For Mn2Au (Fmmm), I searched for the biaxial strain in the (001) plane that gives a maximum atomic spin moment of 2.69 μB, within 0.01 μB. The runs used LDA in FLEUR MaX-R8.1. The crystal structures had been relaxed beforehand with PBEsol, a different method from the one used here. At the moment the only settings I can compute are -1, 0, +1 and +2 %.

The first run, at +1 %, gives 2.79 μB. The value is above the target. With a single run the direction is unclear, so I tried 0 %. That gives 2.75 μB. The linear estimate from the last two runs is about -1.5 %. I used -1 %, the closest setting, and got 2.69 μB. This one is within the tolerance. The search is finished.